### Screening crystals of space group Cmmm for a chosen effective electron mass

Here the question was which of 11 crystals of space group Cmmm reaches an effective electron mass of 0.276 mₑ, to within 0.020 mₑ. The candidates were done one after another with PBEsol in Quantum ESPRESSO. Earlier calculations give the band gap for every candidate, listed here:

| candidate | band gap (eV) |
|---|---|
| KAl2TlH8 | 1.3 |
| HfGe2SnO8 | 1.8 |
| ZrGe2SnO8 | 1.8 |
| YSc2InN4 | 0.7 |
| K2PtI2Br2 | 1.0 |
| HfTi2Pb3O9 | 2.1 |
| KAl2TlF8 | 5.0 |
| Ba2Cl2O | 3.0 |
| ScNbO4 | 2.1 |
| TiGe2SnO8 | 1.7 |
| TlBiCl4 | 1.5 |

The choice is guided by earlier results for crystals of space group Cmmm: in those, a larger band gap mostly came with a larger effective electron mass.

The search begins with HfTi2Pb3O9. Its effective electron mass is 0.723 mₑ. The result is above the target. I therefore moved to a crystal with a smaller band gap, namely YSc2InN4 (0.7 eV), which gives 0.281 mₑ. That is close enough to 0.276 mₑ, so the search stops with this crystal.